**A search among crystals that contain magnesium for a given shear modulus**

The goal is a shear modulus of 76 GPa, within 4 GPa. We test 13 crystals that contain magnesium one by one, using r2SCAN+rVV10 in the unnamed plane-wave code.

For each candidate, the formation energy is known from earlier calculations. The values are as follows.

```
candidate             formation energy (eV/atom)
MgPbO3 (R3c)                              -1.855
Mg3ZnO4 (P4/mmm)                          -2.666
Mg2Zn3CdSe3S3 (P31m)                      -1.058
Mg3ZnO4 (Pm-3m)                           -2.668
Mg3ZnO4 (Cmmm)                            -2.667
Mg3ZnO4 (R-3m)                            -2.665
BaMg4Si3 (P4/mmm)                         -0.348
MgSiAsP (I2_12_12_1)                      -0.459
MgZn3Cd2Se3S3 (P31m)                      -0.925
MgZnCd2S2O2 (Amm2)                        -1.377
MgHf2ZnO6 (R3)                            -3.168
MgTiO3 (R3c)                              -3.277
MgSiAs2 (I-42d)                           -0.409
```

Among crystals that contain magnesium, those with a higher formation energy mostly have a lower shear modulus, according to earlier results. The search uses this trend.

The search begins with Mg3ZnO4 (Pm-3m), which gives 121 GPa. This is too high, so a crystal with a higher formation energy is next: MgZnCd2S2O2, with -1.377 eV/atom. It gives 16 GPa. A straight line gives about -2.115 eV/atom for the formation energy. Among the remaining crystals, MgPbO3 (-1.855 eV/atom) is nearest. The result is 74 GPa. MgPbO3 meets the target of 76 GPa with 74 GPa. This took three runs.